**Searching crystals of space group C2 that contain nitrogen for a wanted bulk modulus**

Goal: a bulk modulus of 150.74 GPa, within 8.00 GPa, among 12 crystals of space group C2 that contain nitrogen. Method: SevenNet-0 in SevenNet, applied to one candidate after another. Earlier calculations give the volume per atom of each candidate. The table lists these values.

```json
[
  {"candidate": "ScInN2", "volume per atom (Å³)": 12.243},
  {"candidate": "In4N3F3", "volume per atom (Å³)": 14.479},
  {"candidate": "ZrHf2CN2", "volume per atom (Å³)": 12.207},
  {"candidate": "Hf3Si3N8", "volume per atom (Å³)": 11.794},
  {"candidate": "TaNb3N4", "volume per atom (Å³)": 11.054},
  {"candidate": "Y2Sc4AlIn3N10", "volume per atom (Å³)": 12.349},
  {"candidate": "Ta3NbN4", "volume per atom (Å³)": 11.003},
  {"candidate": "ZrSi3Ge2N8", "volume per atom (Å³)": 11.300},
  {"candidate": "Si3Ge2SnN8", "volume per atom (Å³)": 11.282},
  {"candidate": "Si3Sn3N8", "volume per atom (Å³)": 12.511},
  {"candidate": "Si3Ge3N8", "volume per atom (Å³)": 10.620},
  {"candidate": "Sc4N3F3", "volume per atom (Å³)": 12.999}
]
```

Earlier results on crystals of space group C2 that contain nitrogen help here. Where the volume per atom is larger, the bulk modulus is mostly lower. The next candidate is chosen on this basis.

We calculate TaNb3N4 first. Its bulk modulus is 318.09 GPa. Above the target, so we move to a larger volume per atom. Sc4N3F3 (12.999 Å³) yields 116.21 GPa. Drawing a straight line through the last two results gives about 12.666 Å³ for the volume per atom. Of those left, Si3Sn3N8 (12.511 Å³) is nearest: 153.29 GPa. That crystal meets the target of 150.74 GPa. The search ends after three runs.